This part of the data set looks for a crystal among 13 crystals of three elements whose Debye temperature is 239 K, to within 10 K. Candidates are calculated one after the other with PET-OMat-S+D3(BJ) in UPET.

Values of the mean nearest-neighbour distance for all candidates, taken from earlier calculations, appear in the following table.

```
candidate	structure	mean nearest-neighbour distance (Å)
Ga2InAs3	P6_3mc	2.4946
Cd2HgTe3	I-4m2	2.8277
Au3SbS3	R3c	2.3634
RbMgSb	P4/nmm	3.1715
In5Sb2As3	C2	2.6877
In5AsP4	I-4	2.5606
Cd3PbSe4	Cm	2.6759
KMnF3	cubic perovskite	2.2932
Zn2TeSe	I-42d	2.5057
Ge3Sn3N8	R3	1.9003
Sc2AlN3	I4/mmm	2.0859
NbRuAs	half-Heusler	2.5623
CsZnSb	P-6m2	3.0833
```

Since earlier results for crystals of three elements show that those with a larger mean nearest-neighbour distance mostly have a lower Debye temperature, the mean nearest-neighbour distance served as a guide in choosing the next candidate.

A first calculation, for Cd2HgTe3, returns 129 K. Being below the target, this calls for a smaller mean nearest-neighbour distance. The next candidate is therefore Cd3PbSe4, whose mean nearest-neighbour distance of 2.6759 Å leads to 137 K. The value falls short, so Zn2TeSe is calculated next, as its mean nearest-neighbour distance of 2.5057 Å is smaller. This gives 236 K. With this the search ended, since this crystal meets the target of 239 K, after three runs in total.